### Selecting one of the crystals of four elements by its formation energy

Aim: to find which of 12 crystals of four elements has a formation energy of -2.390 eV/atom, within 0.090 eV/atom. The formation energy is calculated with SevenNet-0 in SevenNet, one candidate at a time.

Earlier calculations give the following values of mean nearest-neighbour distance for the candidates.

```
candidate    structure  mean nearest-neighbour distance (Å)
Sr2MgPb2O7     P-42_1m                               2.1129
LiHf2AlO6         Pmm2                               1.9752
TiSnPb2O6         I4mm                               2.0967
SnPb3Te2Se2         Pm                               3.0496
HfTi2Pb3O9        Cmmm                               2.1137
GeSnTe2O2         Cmmm                               2.4103
TaNbCN             R3m                               2.1991
KLiNb2Se4        P-3m1                               2.7233
LuMgAlO4          I4mm                               1.8706
Cs2CuAsCl6       Fm-3m                               2.7799
Al3SbAsP            Cm                               2.4464
SrTi2PbO6         Imm2                               2.0256
```

Among crystals of four elements, earlier calculations indicate that a larger mean nearest-neighbour distance usually goes with a higher formation energy, and the search is guided accordingly.

The search starts with SnPb3Te2Se2, which gives -0.462 eV/atom. The result exceeds the target. The next candidate therefore has a smaller mean nearest-neighbour distance: TaNbCN (2.1991 Å), which gives -0.814 eV/atom. Above target. Next: LuMgAlO4, smaller mean nearest-neighbour distance (1.8706 Å). Result: -2.438 eV/atom. This is the crystal that was sought, and the search ends.